We look among 15 crystals that contain indium for one with a minimum direct gap of 1.061 eV, to within 0.100 eV. Each candidate is calculated separately with r2SCAN in the unnamed code.

Earlier calculations give the following values of volume per atom for the candidates:

| candidate | structure | volume per atom (Å³) |
|---|---|---|
| Al2InSbAs2 | P3m1 | 26.685 |
| Y3Sc2InN6 | C2/m | 13.298 |
| Li2GaInS4 | I-4 | 21.387 |
| In2S3 | P-3m1 | 23.608 |
| Ga2In4As3P3 | P3m1 | 25.202 |
| InAlSb2 | Pmn2_1 | 32.140 |
| AlIn2N3 | Immm | 11.252 |
| Al2GaIn3N6 | Cm | 13.088 |
| In2O3 | R-3c | 12.751 |
| In4SbAsP2 | I-42m | 28.612 |
| AlGa2In2N5 | I-4m2 | 12.717 |
| ScIn3N4 | P-43m | 15.297 |
| ScAlIn2O6 | R3 | 11.320 |
| Al3In3Sb2AsP3 | P31m | 26.194 |
| AlInB2P4 | Amm2 | 16.860 |

We rely on a trend seen earlier for crystals that contain indium: where the volume per atom is larger, the minimum direct gap is mostly smaller. This helps decide which candidate comes next.

1. First up is InAlSb2, with a calculated minimum direct gap of 0.815 eV.
2. To bring the value up toward the target, we try a smaller volume per atom. Al2InSbAs2, at 26.685 Å³, gives 0.157 eV.
3. The result for Al2InSbAs2 moved away from the target, against the rule of thumb, so volume per atom is not all that counts. The search continues. Since the value is too low, the next choice is AlInB2P4, whose volume per atom of 16.860 Å³ is smaller. It yields 0.662 eV.
4. That is below the target, so the next candidate should have a smaller volume per atom: Y3Sc2InN6, whose volume per atom is 13.298 Å³. It gives 1.097 eV.

That result is within the tolerance, so this crystal is the one sought.